Calculations with PBE, done in VASP 6.6.1, are used to find the strain along [100] under uniaxial stress at which the volume per atom of HfMoP2 (Imm2) comes to 16.08 Å³, within a tolerance of 0.01 Å³. For reference, the available settings are -3.6, -2.4, -1.2 and 0 %, and no others.

At 0 %, the first calculation yields 16.15 Å³. The value so far is too high. Since stretching a crystal usually gives it more volume, the next run moves to −1.2 %, which gives 16.08 Å³. This falls within the tolerance, so the search is complete.